**Finding the biaxial strain in its plane that gives GeSnSe2S2 (single layer) the right ionisation energy**

The aim here is to find the biaxial strain in its plane at which the ionisation energy of GeSnSe2S2 (single layer) reaches 6.043 eV, within 0.030 eV. Calculations with HSE06 in VASP 6.6.1 provide the answer. The geometry of each crystal came from an earlier relaxation with PBEsol, a method other than the one used for the values here. Runs are available at -2.4, -1.2, 0, +1.2 and +2.4 % and at no other settings.

A first calculation at -1.2 % yields 6.172 eV. Since the value is too high and the direction is not yet known, a second run is made at 0 %. It yields 6.309 eV. A straight line through the last two runs reaches the target at about -2.3 %. The nearest available setting is -2.4 %, which gives 6.023 eV. This result is close enough to the target of 6.043 eV, and the search stops.

For reference, all of these runs are collected here in the sequence in which they were made.

```
strain (%)  ionisation energy (eV)
-1.2                         6.172
0                            6.309
-2.4                         6.023
```